The question addressed here is which strain along [0001] under uniaxial stress brings the volume per atom of Ta2C (CdI2 type) to 13.89 Å³, to within 0.01 Å³, and it is answered by a series of r2SCAN calculations with the unnamed code. Within the present set of calculations, the setting can take only the values 0, +1, +2 and +3 %, and values in between are not accessible.

A first calculation at 0 % gives a value of 13.81 Å³. As the current result is too low and stretching a crystal usually gives it more volume, the search continues on the side this indicates, with +2 %. That run gives 13.97 Å³.

Drawing a straight line through the two most recent results, we estimate that the target is reached near +1.0 %. We therefore run at +1 %, the closest available setting, and obtain 13.89 Å³. That is close enough to the target, so the search stops at this point, having taken three runs.